We sought the share of Si replaced by Ti at which the formation energy of SiO2 (P6_3/mmc) reached −3.0420 eV/atom to within 0.0080 eV/atom, using r2SCAN calculations in VASP. Runs were possible only at 0, 25, 50, 75 and 100 %.

We started at 25 %, which gave −3.0572 eV/atom.

As the value was too low and the direction unclear, we made a second run at 75 %. The result was −3.1622 eV/atom.

Since the step had gone in the wrong direction, we tried 0 % on the other side and obtained −3.0384 eV/atom.

This was within the tolerance, and the search ended after three runs.